Determination of the biaxial strain in its plane at which SnSe2 (single layer) reaches a target band gap

This search determines the biaxial strain in its plane that brings the band gap of SnSe2 (single layer) to 0.812 eV, within 0.009 eV. Calculations use PBEsol and are performed in GPAW 26.7.0. Runs are available only at the following settings: -1.5, 0, +1.5 and +3 %.

First run: setting 0 %, result 0.747 eV.

Since the value falls short of the target and a single point gives no slope, a run at -1.5 % follows. Result: 0.677 eV.

A straight line through the two most recent results crosses the target at approximately +1.4 %. Calculated at +1.5 %: 0.810 eV.

The tolerance is met. No further runs are made.